## Searching crystals that contain phosphorus for a crystal with a target transverse speed of sound

The task was to identify, among 10 crystals that contain phosphorus, a crystal with a transverse speed of sound of 3.76 km/s ± 0.06 km/s. I calculated candidates one by one using PET-MAD-S 1.6 in UPET. I list the candidates with their mean atomic mass, which was available before the search.

```
candidate          mean atomic mass (u)
AlP (NiAs type)                   28.98
MgSn2P2 (R-3m)                    64.73
Al6Sb2As3P (P31m)                 55.10
Zn3As2P4 (P-43m)                  52.21
In3AsPN (Imm2)                    77.39
B6P5N (P31m)                      19.48
Ga5SbAsP3 (R3m)                   63.82
Al2InP3 (P3m1)                    43.62
MgCuP (P4/nmm)                    39.61
AlIn4Sb2P3 (R3m)                  82.27
```

For crystals that contain phosphorus, earlier results show that a higher mean atomic mass mostly goes with a lower transverse speed of sound, and I choose the next candidate on that basis.

I began with MgSn2P2, whose transverse speed of sound I calculated as 2.48 km/s. Since the value falls short of the target, I took Al2InP3, whose mean atomic mass is lower at 43.62 u. The result was 3.48 km/s. A straight line through the last two results puts the target at a mean atomic mass of about 37.71 u. Of the remaining candidates, MgCuP comes nearest (39.61 u), and it gave 3.29 km/s. The result for MgCuP moved away from the target, against the rule of thumb, so mean atomic mass alone does not settle the matter. I continued the search. To bring the value up, I picked AlP, with a lower mean atomic mass (28.98 u), and got 3.78 km/s. With this result inside the tolerance, I have found the crystal, after four runs.